The target was an effective electron mass of 0.68 mₑ, within 0.02 mₑ, among 12 crystals that contain oxygen. Calculations used vdW-DF-C09 in SIESTA 5.4.2, one candidate at a time. The table below records the band gap of each candidate, taken from earlier calculations.

```
candidate         structure  band gap (eV)
AlGaIn2O6             P-6m2            1.6
SnPbO2               Cmc2_1            1.3
SnSiO4               Pmn2_1            1.6
GeSnO4                I-4m2            0.6
ZrHf2SnO8                P1            3.1
Zr2GeO6                C222            4.4
MgSn3O4                I4mm            1.4
ScGaO3                  R3c            3.7
BaTiO3     cubic perovskite            1.8
MgAlGaO4                R3m            2.8
Mg2HfTiO6            P4/mmm            0.9
Sr2TiSnO6             Fm-3m            3.1
```

Earlier results for crystals that contain oxygen showed that those with a larger band gap mostly had a larger effective electron mass. This trend guided the choice of candidates. Candidate 1, SnPbO2, gave an effective electron mass of 0.24 mₑ. Since the value fell short of the target, MgAlGaO4 was chosen for its larger band gap of 2.8 eV. Its result was 0.30 mₑ. The result lay below the target. The next candidate, Zr2GeO6, had a larger band gap (4.4 eV) and gave 0.67 mₑ. It matched 0.68 mₑ within the tolerance, which identified it as the crystal looked for. The search took three runs.